Search for the strain along [001] under uniaxial stress that gives ZrN (rock salt) a target density

At which strain along [001] under uniaxial stress does ZrN (rock salt) have a density of 7.27 g/cm³? A deviation of up to 0.01 g/cm³ is accepted. The search uses PBE calculations run in VASP. The set of accessible settings is limited to -2.4, -1.6, -0.8 and 0 %.

Run 1: 0 %. Result: 7.20 g/cm³. The current value is too low. It is known that stretching a crystal usually lowers its density. The next setting is chosen on that basis. The run uses -0.8 %. It gives 7.24 g/cm³. A straight line through the last two runs reaches the target at about -1.40 %. The nearest available setting is -1.6 %. It gives 7.27 g/cm³. With 7.27 g/cm³, the run at -1.6 % matches the target of 7.27 g/cm³. No further runs are needed.